Among 15 crystals of three elements, we seek one with a bulk modulus of 292.5 GPa ± 6.0 GPa, computing candidates in turn with MACE-MPA-0 using MACE 0.3.16.

The volume per atom of each candidate is known from earlier calculations, as listed below.

```
candidate  structure  volume per atom (Å³)
Si8Ge3Sn        P3m1                  22.3
LuTaO4         I-4m2                  14.5
Zr2HfS6        P-3m1                  18.4
CrMoP2         P-3m1                  13.5
Al5NiAg2        Pmm2                  15.6
CoPdSn4       P4/mmm                  21.8
In2CO          P-6m2                  15.7
Ni2PdSi6      I4/mmm                  14.5
NaEuGa6       P4/mmm                  20.6
KLaSb           Imm2                  35.5
TaSiC2         P-4m2                  12.1
In5SbAs4       I-4m2                  31.0
VMoB2         I4_1md                   9.7
AlCoCu          I4mm                  11.8
CuBiO3          R-3c                  14.3
```

Earlier results for crystals of three elements show that a larger volume per atom mostly goes with a lower bulk modulus, which guides the choice.

1. The first candidate, KLaSb, gives 32.5 GPa.
2. This is too low, so a crystal with a smaller volume per atom follows: VMoB2 (9.7 Å³), giving 290.8 GPa.

This crystal meets the target of 292.5 GPa, ending the search after two runs.